**Search over strain along [100] under uniaxial stress for a given uniaxial stress of ZrTi3Si8 (C222)**

The aim is to find the strain along [100] under uniaxial stress at which the uniaxial stress of ZrTi3Si8 (C222) reaches −2.5 GPa, within 0.5 GPa. This is determined from PET-OMat-S calculations in UPET. The available settings are limited to -2, -1, +1 and +2 %.

Starting at −2 %, the result is −5.2 GPa.

The last result is too low. Given that more stretching needs more tensile stress, the search moves to −1 %. This setting yields −2.5 GPa. The value falls inside the tolerance, which ends the search.